Tuning the band gap of BaTiO3 (cubic perovskite) through the shear strain between [001] and [110]

The question for BaTiO3 (cubic perovskite) is this: at which shear strain between [001] and [110] does its band gap come to 1.665 eV, within 0.008 eV? Calculations with LDA+SOC in GPAW will tell us. Before these calculations were made, the crystal structures had been relaxed with a different method, PBEsol. Here the choice is limited: a run can be performed at 0, +1.5, +3 and +4.5 %, and at no other setting.

The first run, at 0 %, gives 1.724 eV.

A value that is too high at an end of the range tells us which way to go, since settings exist on one side only. The next step is +3 %, and this run gives 1.650 eV.

The target now lies between the results at 0 % and +3 %, so we try +1.5 %, which lies between them. It gives 1.692 eV.

Between the neighbouring settings +1.5 % and +3 % the result passes through the target of 1.665 eV, but neither of them lands within the tolerance. The best we can offer is +3 %, at 1.650 eV. A straight line through the two results suggests that the target corresponds to roughly +2.5 %.